Screening films that contain cadmium for a given ionisation energy

Problem: which of 11 films that contain cadmium has an ionisation energy of 5.573 eV within 0.050 eV? The ionisation energy is calculated one candidate at a time with PBEsol in GPAW.

Earlier calculations give the following values of mean nearest-neighbour distance for the candidates.

| candidate | crystal structure | film | mean nearest-neighbour distance (Å) |
|---|---|---|---|
| CdPbTeSe(11-20) | P3m1 | 11.6 Å | 2.7143 |
| CrCdTe2(010) | R3m | 4.5 Å | 2.6752 |
| Zn2CdHgS4(010) | Cm | 7.9 Å | 2.3283 |
| Cd2TeS(11-20) | – | 8 Å, Te at the surface | 2.5595 |
| CdSnAs2(110) | I-42d | 8.7 Å | 2.5941 |
| Mg2CdO3(110) | I4/mmm | 4.4 Å | 2.1134 |
| Cd2SnO4(010) | Pbam | 10.0 Å | 2.0950 |
| Zn2CdSeS2(100) | I-4m2 | 5.9 Å | 2.3464 |
| ZnCdSeS(11-20) | P3m1 | 6.1 Å | 2.3556 |
| HgCdSe2(11-20) | P3m1 | 8.7 Å | 2.5903 |
| CdS(110) | zinc blende | 8.3 Å | 2.4642 |

Rule from earlier results, limited to films that contain cadmium: a larger mean nearest-neighbour distance mostly goes with a lower ionisation energy. This rule guides the choice. Run 1: CdPbTeSe(11-20), 4.844 eV. Since the value lies below the target, Cd2TeS(11-20) is chosen for its smaller mean nearest-neighbour distance of 2.5595 Å. It yields 5.664 eV. A straight line through the last two results puts the target at a mean nearest-neighbour distance of about 2.5767 Å. Of the crystals left, HgCdSe2(11-20) comes nearest, with 2.5903 Å, and gives 5.634 eV. Too high. Next: CdSnAs2(110), with a larger mean nearest-neighbour distance (2.5941 Å). Result: 4.939 eV. Outcome after four runs: no match. Expected range of mean nearest-neighbour distance, from the results and the search rule: 2.5903 Å to 2.5941 Å. Untried candidates in this range: none. Closest result: HgCdSe2(11-20), at 5.634 eV.